Among 14 crystals that contain chromium, I wanted one with an elastic constant C33 of 405 GPa, to within 20 GPa. The elastic constant C33 was calculated with PET-OMat-S in UPET 0.3.1 for one candidate at a time. Earlier calculations already give the formation energy for all candidates. Here they are:

\begin{tabular}{lrr}
\hline
candidate & structure & formation energy (eV/atom) \\
\hline
Nb2CrN3 & P-6m2 & -0.8652 \\
VCrTe3 & R-3 & -0.2610 \\
Zr2CrCN2 & P-3m1 & -1.0512 \\
ZrTi6CrC4 & P-6m2 & -0.5624 \\
Cr3Al4C6 & R-3m & 0.1379 \\
CrCuS2 & R-3m & -0.5037 \\
RbCrCuN2 & P-4m2 & 0.0021 \\
ZrCrN2 & P-3m1 & -0.8935 \\
CrCd2Pt2Ru & R3m & 0.3494 \\
Cr2WMoN2 & P4mm & -0.2433 \\
Cr3Mo3Sn2 & R32 & 0.2120 \\
Zr3CrMo4N8 & P3m1 & -0.7631 \\
Hf2CrWN2 & P4mm & -1.1437 \\
VCr4N5 & R-3m & -0.5613 \\
\hline
\end{tabular}

Among crystals that contain chromium, a higher formation energy has mostly gone with a lower elastic constant C33 in earlier results, so I let that guide which candidate to try.

For VCrTe3, the first one I calculated, the elastic constant C33 is 75 GPa. Below the target, so I went to a lower formation energy. Hf2CrWN2 (-1.1437 eV/atom) gives 428 GPa. Linear estimate: formation energy of about -1.0862 eV/atom. Nearest candidate left: Zr2CrCN2 (-1.0512 eV/atom), result 403 GPa. That matches the target of 405 GPa within the tolerance, so this crystal is the one, found after three runs.